## Setting the strain along [010] under uniaxial stress for a target volume per atom in TaNbP2 (Imm2)

We look for the strain along [010] under uniaxial stress that gives TaNbP2 (Imm2) a volume per atom of 15.962 Å³, within 0.006 Å³, using PBE calculations in GPAW 26.7.0. The available runs cover -1, -0.5, 0, +0.5 and +1 % and nothing in between.

At 0 %, the first calculation yields 15.946 Å³. So far the result is too low, and stretching a crystal usually gives it more volume. That points the search toward +1 %, where the value becomes 16.002 Å³. A linear estimate based on the last two runs lands at about +0.29 %, so the next run uses +0.5 %, the nearest available setting. It gives 15.975 Å³. None of the settings works. The target of 15.962 Å³ lies between the values from 0 % and +0.5 %, adjacent settings that both fall outside the tolerance. Of these, +0.5 % is closer, with 15.975 Å³. Interpolating linearly, the target corresponds to about +0.28 %.